I search 12 crystals of four elements for a longitudinal speed of sound of 5.35 km/s, within 0.10 km/s, calculating each candidate in turn with PBEsol in VASP.

The table gives the volume per atom of each candidate, taken from earlier calculations.

```
candidate             volume per atom (Å³)
AlHgSbSe (R3m)                      28.975
Ca3Ag3BiP2 (P-6)                    21.191
AlAgSeS (I2_12_12_1)                22.268
BaSrMg4Sb4 (C2/m)                   30.712
MgZnCdS3 (C222_1)                   22.064
TaNbAg2O6 (R-3)                     11.939
ScAl2GaN4 (Pm)                      11.588
Cu2SiSeS2 (Imm2)                    18.180
ZrHf3CN (Amm2)                      15.652
Zr2Nb2CN (P4mm)                     14.754
AlGa2As2P (P3m1)                    21.889
Cd5TeSe2S2 (Imm2)                   27.834
```

In earlier results for crystals of four elements, the longitudinal speed of sound mostly went down when the volume per atom went up. This guides the search.

1. First I calculate AlAgSeS and get 4.28 km/s.
2. That is too low, so I take a crystal with a smaller volume per atom next: Cu2SiSeS2, whose volume per atom is 18.180 Å³. It gives 5.43 km/s.

That matches the target of 5.35 km/s within the tolerance, and I stop after two runs.